## Choosing among crystals of space group P1 by their minimum direct gaps

The task is to find, among 11 crystals of space group P1, one whose minimum direct gap is 4.071 eV to within 0.100 eV. Each candidate is calculated separately with r2SCAN in GPAW.

We begin from earlier calculations, which give the following formation energy for the candidates.

```
candidate       formation energy (eV/atom)
Mg3Ti2ZnSi2O12                       −2.91
Mg3ZnSi2Sn2O12                       −2.42
ZnAg2HgAs2S6                         −0.32
CdHg5Te6                             −0.23
ZnCu2SnSeS3                          −0.56
Zn2Si2SbAsP2                         −0.25
ZrZnCu2Se3S                          −0.82
TiGe2S2O4                            −1.64
ZrGe2S2O4                            −1.76
Mg3ZnSi2Ge2N8                        −0.93
Zn2Sn2SbAsP2                         −0.22
```

For crystals of space group P1, earlier results show that formation energy and minimum direct gap mostly move in opposite directions: a higher formation energy usually means a smaller minimum direct gap. The choice follows from this.

First, ZnCu2SnSeS3 is calculated. The result is 0.384 eV. To bring the value up, we pick a crystal whose formation energy is lower: Mg3Ti2ZnSi2O12, at −2.91 eV/atom. The result is 4.010 eV. No further crystals need to be checked, since this one is within the tolerance of the target.